Search among crystals of space group Cm that contain sulfur for a crystal with a given formation energy

This search looked for a crystal among 13 crystals of space group Cm that contain sulfur whose formation energy was -0.8533 eV/atom to within 0.0400 eV/atom. Each candidate was calculated separately with PBE+D3(BJ) in GPAW. Values of volume per atom for each candidate, taken from earlier calculations, were as follows.

<table>
<tr><th>candidate</th><th>volume per atom (Å³)</th></tr>
<tr><td>In8Se5S3</td><td>27.910</td></tr>
<tr><td>In6Te4Se3S2</td><td>29.033</td></tr>
<tr><td>WMo3S8</td><td>17.212</td></tr>
<tr><td>InBi2SbS6</td><td>23.647</td></tr>
<tr><td>W3MoSe2S6</td><td>17.969</td></tr>
<tr><td>Mo3TeSe4S</td><td>20.023</td></tr>
<tr><td>In4Te3S3</td><td>26.852</td></tr>
<tr><td>Zr2SeS3</td><td>22.198</td></tr>
<tr><td>Hf5Se7S3</td><td>23.555</td></tr>
<tr><td>GaIn3S4</td><td>24.862</td></tr>
<tr><td>PtSn2Se4S2</td><td>22.784</td></tr>
<tr><td>As4Se3S3</td><td>21.668</td></tr>
<tr><td>AlInS3</td><td>20.679</td></tr>
</table>

Earlier results for crystals of space group Cm that contain sulfur showed that those with a larger volume per atom mostly had a higher formation energy. This guided the choice of candidates.

The search began with As4Se3S3, whose formation energy came out as -0.1658 eV/atom. The result was above the target, so the next candidate had a smaller volume per atom. This was WMo3S8 (17.212 Å³), which gave -1.0064 eV/atom. A straight line through the last two results put the target at a volume per atom of about 18.024 Å³. Of the remaining candidates, W3MoSe2S6 came nearest, with 17.969 Å³, and it gave -0.8801 eV/atom. W3MoSe2S6 met the target with -0.8801 eV/atom, after three runs.